From 11 crystals that contain aluminium, a crystal with a band gap of 1.6 eV, within 0.1 eV, is to be found. Candidates are calculated singly with PBEsol+D3(BJ) in GPAW 26.7.0. The crystal structures were relaxed with r2SCAN before these calculations.

The following table gives the mean atomic mass of each candidate, known in advance.

```
candidate      structure  mean atomic mass (u)
AlAgS2          P6_3/mmc                    50
AlGaIn4N6             Cm                    53
AlIn2P3             P3m1                    58
Al4Tl4SbAs3P4       P3m1                    87
Al3SbAs2              Cm                    59
Al2GaBiAs2          P3m1                    80
Al2In2Sb3As         Pmm2                    90
AlIn2P3             Imm2                    58
Al2SbAs           Pmn2_1                    63
GaAlN2             I-42d                    31
Al3In3As5P            Cm                    69
```

Earlier results for crystals that contain aluminium show that those with a higher mean atomic mass mostly have a smaller band gap. This is used to guide the choice of candidates.

1. A band gap of 1.2 eV is obtained for AlIn2P3 (Imm2), the first candidate.
2. Too low. A lower mean atomic mass is chosen next, that of AlAgS2 (50 u), which yields 1.6 eV.

With two runs made in total, this crystal is identified as the one sought.